We want to find the thickness of a film with (001) faces at which In (bcc) has a work function of 4.150 eV, to within 0.010 eV. The calculations are done with PBEsol in GPAW. Keep in mind that calculations are possible at 5.6, 7.4, 9.3 and 11.2 Å and at no other settings.

The first run, at 11.2 Å, gives 3.893 eV.

We started at the edge of the range of settings, and the value obtained there falls short of the target. This leaves only one side open. The second step therefore takes 7.4 Å, and the calculation returns 4.144 eV. This lies within the tolerance around the target of 4.150 eV, so the search ends after two runs.